# Rb2KNb3O9 (P3m1): finding the share of Nb replaced by Ta that gives a wanted mean nearest-neighbour distance

At what share of Nb replaced by Ta does the mean nearest-neighbour distance of Rb2KNb3O9 (P3m1) reach 2.11 Å, within 0.01 Å? Calculations with HSE06 in the unnamed code were used to find out. Bear in mind that we can only look at 0, 33.3, 66.7 and 100 %, since those are the settings for which runs can be done here.

At 0 %, the starting point, the result is 2.05 Å. The first run sat at one end of the available settings and its value came out too low. That leaves only the settings on one side, so the next run uses 66.7 %, which gives 2.08 Å. The direction was right, but the step fell short. The next run, at 100 %, gives 2.11 Å. That is close enough to the target of 2.11 Å, and the search ends.